**Looking for the right surface energy among films that contain indium**

Here the goal is a surface energy of 0.35 J/m², to within 0.08 J/m², and the candidates are 8 films that contain indium. Using r2SCAN in the unnamed plane-wave code, we calculate them one at a time. The table below collects the mean nearest-neighbour distance of each candidate, taken from earlier calculations.

| candidate | crystal structure | film | mean nearest-neighbour distance (Å) |
|---|---|---|---|
| In2AgAsSe2(100) | I-4m2 | 6.4 Å | 2.5991 |
| Al2GaInN4(100) | I-4 | 6.8 Å | 1.8602 |
| Ga2In3As5(11-20) | R3m | 6.3 Å | 2.5167 |
| LaInO(100) | P4/nmm | 10.1 Å | 2.5167 |
| ScInN2(11-20) | R-3m | 8.2 Å | 2.1830 |
| InAu3Sb2(001) | I4/mmm | 8.6 Å | 2.7586 |
| InBPN(11-20) | P3m1 | 8.4 Å | 1.7615 |
| AlInSbAs(11-20) | P3m1 | 6.5 Å | 2.5385 |

Past results for films that contain indium point the way, since a larger mean nearest-neighbour distance in these crystals has mostly come with a lower surface energy.

The search begins with Al2GaInN4(100), giving 2.88 J/m². That is too high, so the next pick has a larger mean nearest-neighbour distance: InAu3Sb2(001), at 2.7586 Å. It gives 0.25 J/m². The value lies below the target. A crystal with a smaller mean nearest-neighbour distance should help, so In2AgAsSe2(100) (2.5991 Å) is next, giving 0.51 J/m². After three runs, the search comes up empty. Going by the results so far and the rule that guided the search, the crystal we want should have a mean nearest-neighbour distance between 2.5991 Å and 2.7586 Å, yet none of the remaining candidates falls in that window. The closest result was that of InAu3Sb2(001), at 0.25 J/m².